## Finding the right biaxial strain in the (001) plane for a chosen density in HfTi3Si4 (Pm)

The task is to find the biaxial strain in the (001) plane at which HfTi3Si4 (Pm) has a density of 5.910 g/cm³, within 0.010 g/cm³, using PBE calculations in Quantum ESPRESSO. Not every setting is open to calculation. Runs can be carried out at -4.5, -3, -1.5 and 0 % only.

The search opens at -3 %, with a result of 6.002 g/cm³.

It is well established that stretching a crystal usually lowers its density. Given that the current value is too high, -1.5 % is the natural next choice, and it yields 5.906 g/cm³.

That is within the tolerance, so the search ends after two runs.